For CaMn4O8 (R-3m), we seek the biaxial strain in the (0001) plane giving a density of 4.31 g/cm³, with a tolerance of 0.01 g/cm³, from PBEsol calculations carried out in Quantum ESPRESSO 7.5. Calculations are available only at -1, -0.5, 0, +0.5 and +1 %.

We begin at 0 %, which gives 4.26 g/cm³. It is known that stretching a crystal usually lowers its density. As the result was too low, the search moved to -1 % and obtained 4.31 g/cm³. With this, the search for 4.31 g/cm³ is complete after two runs.